# Screening of films with (001) faces for a wanted ionisation energy

Calculations with PBE in GPAW 26.7.0 are made for one candidate at a time, to find which of 13 films with (001) faces has an ionisation energy of 6.63 eV within 0.10 eV.

The mean nearest-neighbour distance of each candidate is known from earlier calculations and is listed below.

```
candidate      crystal structure                    film  mean nearest-neighbour distance (Å)
Ge5Se2O8(001)                  –  9 Å, Se at the surface                               1.8355
PbS(001)               rock salt                   9.0 Å                               2.8961
BaI2(001)                   Pnma                  21.7 Å                               3.5076
SrTe2(001)                  Pa-3                   4.0 Å                               2.9752
BiVO4(001)                I4_1/a                   8.8 Å                               1.8411
RbI(001)                       –  8 Å, Rb at the surface                               3.6621
SiGeO4(001)                 P2/c                   4.7 Å                               1.6604
BaZrS3(001)                 Pnma                  14.1 Å                               2.5963
MgO(001)               rock salt                  12.7 Å                               2.1201
Al2O3(001)                  C2/m                  22.0 Å                               1.7964
ZnWO4(001)                  P2/c                   7.5 Å                               1.8355
SiO2(001)                 rutile                   8.1 Å                               1.7126
AlGaS3(001)                 C2/m                   6.9 Å                               2.2711
```

Earlier results for films with (001) faces indicate that a larger mean nearest-neighbour distance mostly comes with a lower ionisation energy, and the candidates are chosen with this in mind. The first candidate is RbI(001), for which an ionisation energy of 5.62 eV is obtained. Too low a value is obtained, so the search moves to a smaller mean nearest-neighbour distance. For SrTe2(001), with 2.9752 Å, the result is 4.53 eV. The value obtained for SrTe2(001) does not follow the expected tendency and moves away from the target. The mean nearest-neighbour distance alone is thus not decisive, and the search proceeds. As the value is too low, SiO2(001) is calculated next, its mean nearest-neighbour distance being smaller at 1.7126 Å. The result is 6.84 eV. Too high a value is obtained, so the search moves to a larger mean nearest-neighbour distance. For BiVO4(001), with 1.8411 Å, the result is 7.22 eV. Contrary to the rule of thumb, BiVO4(001) gives a value further from the target, which shows that the mean nearest-neighbour distance is not the only factor. The search goes on. Since the target has been exceeded, AlGaS3(001) is chosen for its larger mean nearest-neighbour distance of 2.2711 Å, and it gives 6.65 eV. This crystal is therefore the one sought, and the search is ended.